This search looks for a crystal with an effective electron mass of 0.415 mₑ, within 0.010 mₑ, among 12 crystals of three elements. Each candidate is calculated separately with PBEsol+D3(BJ) as implemented in GPAW.

The table below lists the band gap of each candidate, taken from earlier calculations.

| candidate | band gap (eV) |
|---|---|
| CaZn2P2 (P-3m1) | 0.69 |
| Na5Li3O4 (P-43m) | 2.88 |
| LiAlC (half-Heusler) | 0.71 |
| ZnSnO2 (I4mm) | 1.28 |
| Cs2BrCl (P4/mmm) | 4.73 |
| GaInS2 (P-6m2) | 0.99 |
| K2BrCl (R-3m) | 4.71 |
| Zn3BeS4 (P3m1) | 2.67 |
| NaBiF6 (R-3) | 3.22 |
| Al3AsP2 (P3m1) | 1.17 |
| Mg2SeS (P-4m2) | 2.82 |
| CaMg2Bi2 (P-3m1) | 0.58 |

Earlier results for crystals of three elements show that those with a larger band gap mostly have a larger effective electron mass. This guides the choice of candidates. NaBiF6 is calculated first. Its effective electron mass is 1.145 mₑ. The result is too high. The next candidate therefore has a smaller band gap: CaZn2P2, at 0.69 eV, which gives 0.327 mₑ. A linear estimate from the last two results puts the target near a band gap of 0.96 eV. The nearest remaining candidate is GaInS2 (0.99 eV), which yields 0.146 mₑ. The value for GaInS2 runs counter to the rule of thumb and moves away from the target. Factors other than the band gap evidently contribute, and further candidates are examined. With the value too low, the next choice is Zn3BeS4, whose band gap of 2.67 eV is larger. The calculation gives 0.214 mₑ. As the result lies below the target, Na5Li3O4 is chosen next for its larger band gap of 2.88 eV. It yields 0.415 mₑ. This meets the target within the tolerance, and the crystal sought is thus identified.